Finding the strain along [100] under uniaxial stress that gives Al7InN8 (Cm) the wanted minimum direct gap

The question here is what strain along [100] under uniaxial stress brings the minimum direct gap of Al7InN8 (Cm) to 2.79 eV, to within 0.01 eV. Calculations with LDA in CP2K answer it. The geometries used here were relaxed with PBEsol first. The runs are limited to the following settings: -0.8, 0, +0.8 and +1.6 %.

At 0 % the result is 2.73 eV. That's too low, and one run doesn't show which way to go, so the next is at +0.8 %. It gives 2.67 eV. Drawing a straight line through the last two results puts the target near -0.80 %. I ran the nearest setting, -0.8 %, and got 2.79 eV. This one is inside the tolerance, and the search ends with three runs.